Using VASP 6.6.1 at the r2SCAN level, we searched for the biaxial strain in the (111) plane giving Cu3AsS4 (P-43m) a mean nearest-neighbour distance of 2.2728 Å, within 0.0010 Å. Only -2, -1, 0, +1 and +2 % can be used as settings for the runs.

Starting at +1 %, we obtain 2.2763 Å. Stretching a crystal usually moves its atoms apart, as is well established. With the value too high, the search moves to -1 % and obtains 2.2618 Å. The target is enclosed by -1 % and +1 %. A run at 0 %, between them, yields 2.2735 Å. This is close enough to 2.2728 Å, and the search ends after three runs. By interpolation, the value 2.2728 Å itself lies at about -0.06 %.